## Search for the biaxial strain in the (001) plane that gives Ge2SnN4 (Imma) a target band gap

At which biaxial strain in the (001) plane does Ge2SnN4 (Imma) have a band gap of 0.27 eV? A deviation of up to 0.02 eV is accepted. The search uses PBE calculations run in GPAW. The set of accessible settings is limited to -0.75, 0, +0.75 and +1.5 %.

A first run at 0 % gives 0.47 eV. The value is too high. A single run cannot show the direction. So a second run is made at +0.75 %, giving 0.36 eV. By a straight line through the last two points, the target lies near +1.36 %. +1.5 % is the nearest setting available. It yields 0.26 eV. The target of 0.27 eV is met within the tolerance. The search stops here.